Runs with PET-OMAD-S in UPET are used to find the biaxial strain in the (11-20) plane at which AlN (wurtzite) has a c-axis lattice thermal conductivity at 300 K of 304.50 W/(m K), to within 3.00 W/(m K). Calculations are available only at the following settings: -2.25, -1.5, -0.75 and 0 %.

The first setting tried is 0 %, and the value there is 293.88 W/(m K).

The search proceeds to −0.75 % and obtains 311.06 W/(m K). This follows from the first run, made at the edge of the range, having returned too low a value, which left only one side to explore. Between the adjacent settings −0.75 % and 0 % the result passes through the target of 304.50 W/(m K), but neither value is within the tolerance, so no setting is found. Of the two, −0.75 % comes closest, at 311.06 W/(m K). By linear interpolation the target corresponds to approximately −0.46 %.